### Setting the effective hole mass of HfPtSe2S2 (Pm) through the shear strain between [010] and [100]

At which shear strain between [010] and [100] does the effective hole mass of HfPtSe2S2 (Pm) come to 0.681 mₑ, within 0.009 mₑ? I answered this with calculations using PBE+D3(BJ) in GPAW. Only 0, +2.25, +4.5 and +6.75 % can be used as settings.

A first run at 0 % results in 0.712 mₑ. First run: an extreme setting, and the value is too high. There is nothing further out in that direction, so the search moves the other way. +4.5 % gives 0.572 mₑ. Since the results at 0 % and +4.5 % bracket the target, the next run was at +2.25 %, between the two. It yields 0.686 mₑ. The value is within the tolerance, so the search was complete after three runs. By interpolation between the runs, the value of exactly 0.681 mₑ corresponds to roughly +2.35 %.